Among 10 crystals that contain barium, we look for one with a volume per atom of 25.2 Å³, within 1.0 Å³. Each candidate is calculated in turn with PBE in CP2K.

For every candidate, the mean atomic mass is known in advance:

\begin{tabular}{lrr}
\hline
candidate & structure & mean atomic mass (u) \\
\hline
BaSrHf2O6 & Pmm2 & 67.8 \\
BaTiO3 & R3m & 46.6 \\
K2Ba3Ca3 & R3m & 76.3 \\
BaAlGeH & P3m1 & 59.5 \\
BaMgGa4 & Pmmm & 73.4 \\
Ba2TiPbO6 & Fm-3m & 62.6 \\
Ba2IN & R-3m & 103.9 \\
BaSr2Ti3O9 & P4/mmm & 40.0 \\
BaZrHfSnO6 & R3m & 62.2 \\
Ba3BiP & P6\_3/mmc & 130.4 \\
\hline
\end{tabular}

Within crystals that contain barium, earlier results link a higher mean atomic mass to a larger volume per atom in most cases. This points the search to the next candidate. For BaSrHf2O6, calculated first, the result is 14.4 Å³. This is too low, so a crystal with a higher mean atomic mass is next: K2Ba3Ca3, with 76.3 u. It gives 56.4 Å³. Based on a straight line through the last two values, the target lies at a mean atomic mass of approximately 70.0 u. The closest candidate not yet calculated is BaMgGa4, at 73.4 u, and its result is 25.8 Å³. Its value matches the target of 25.2 Å³ within the tolerance, so this is the crystal the search looked for.